A target effective hole mass among crystals of space group R-3m

Which of 8 crystals of space group R-3m has an effective hole mass of 0.981 mₑ, within 0.060 mₑ? Candidates are calculated one at a time with PBEsol in CP2K. Structures were relaxed beforehand with r2SCAN.

Known band gaps of the candidates, taken from earlier calculations:

| candidate | band gap (eV) |
|---|---|
| Sc4InN5 | 0.4 |
| HfSnO4 | 2.2 |
| HfTiO4 | 1.5 |
| LiAuBr2 | 0.6 |
| Sr3Nb2O8 | 4.1 |
| HfGeO4 | 1.6 |
| Ge3Sn3N8 | 0.6 |
| Sr3Ta2O8 | 4.0 |

Within crystals of space group R-3m, earlier results mostly pair a larger band gap with a larger effective hole mass. The selection follows this. Ge3Sn3N8 is calculated first and gives 0.692 mₑ. Too low. Next is HfTiO4, which has a larger band gap (1.5 eV), giving 0.645 mₑ. HfTiO4 moves the value away from the target, contrary to the rule of thumb. The band gap alone does not decide the outcome, so the search continues. With the value too low, HfSnO4 comes next for its larger band gap of 2.2 eV, and it gives 1.028 mₑ. After three runs, HfSnO4 hits the target of 0.981 mₑ with 1.028 mₑ.